## Finding, among crystals of space group P-6m2, a crystal that meets a required maximum atomic spin moment

The question here is which of 13 crystals of space group P-6m2 has a maximum atomic spin moment of 2.437 μB, within 0.100 μB. The maximum atomic spin moment is calculated with LDA in CP2K 2026.2, for one candidate at a time. It should be said that the structures were not relaxed in these calculations but had been relaxed beforehand with PBE.

The table below gives the density of states near the Fermi level of every candidate, taken from earlier calculations.

| candidate | DOS within 0.2 eV of the Fermi level (states/eV per atom) |
|---|---|
| TiCo4Ge | 1.11 |
| Fe2TeSe | 1.06 |
| AlCo4Ge | 1.53 |
| Cr2BiP | 0.51 |
| Cr6GaBi | 1.13 |
| Mn2BiSb | 0.52 |
| Mn6GaBi | 1.05 |
| Cr2SbP | 0.79 |
| Sc2Ni2Br3N3 | 0.75 |
| Cr2AsP | 0.67 |
| Mn6SnBi | 1.01 |
| Co4GeBi | 1.21 |
| Cr3Fe3Pb2 | 2.00 |

Earlier results for crystals of space group P-6m2 show that those with a higher density of states near the Fermi level mostly have a smaller maximum atomic spin moment. This guides the choice among the candidates.

1. For the first candidate, Cr2BiP, the maximum atomic spin moment is found to be 3.181 μB.
2. This is too high, so a crystal with a higher density of states near the Fermi level comes next: Sc2Ni2Br3N3, whose density of states near the Fermi level is 0.75 states/eV per atom. It gives 0.475 μB.
3. A straight line through the last two results puts the target at a density of states near the Fermi level of about 0.58 states/eV per atom. Of the candidates left, Mn2BiSb comes nearest, with 0.52 states/eV per atom, and it gives 3.818 μB.
4. Joining the last two results by a straight line suggests a density of states near the Fermi level of about 0.62 states/eV per atom for the target. Among the crystals not yet calculated, Cr2AsP, with 0.67 states/eV per atom, lies nearest, and its result is 2.479 μB.

That agrees with 2.437 μB within the tolerance, so this crystal is the one we were looking for.